This search runs through 11 crystals that contain chlorine one at a time, calculating the band gap with rev-vdW-DF2 in CP2K 2026.2, until one gives 4.50 eV within 0.20 eV. The table lists the formation energy of every candidate, taken from earlier calculations.

| candidate | formation energy (eV/atom) |
|---|---|
| SrCaBrCl3 (R3m) | -2.57 |
| NbBiCl (P3m1) | -0.48 |
| Sr2Sn2As3Cl3 (Cm) | -1.12 |
| CsCu2Cl3 (Cmcm) | -1.09 |
| ZrHf2TiCl16 (P1) | -1.99 |
| BaGeCl4 (P4/nmm) | -1.89 |
| HfTiCl8 (P-1) | -1.93 |
| K2PdCl4 (P4/mmm) | -1.55 |
| CsSnCl3 (Pnma) | -1.66 |
| CsRbYTlCl6 (F-43m) | -2.12 |
| Hg2ICl (I4mm) | -0.53 |

For crystals that contain chlorine, earlier results link a higher formation energy to a smaller band gap in most cases. Candidates are chosen with this in mind. The calculation for K2PdCl4 comes first and yields 1.12 eV. Since the value is below the target, the search moves to a lower formation energy. SrCaBrCl3, at -2.57 eV/atom, yields 4.62 eV. This matches 4.50 eV within the tolerance. The search ends here.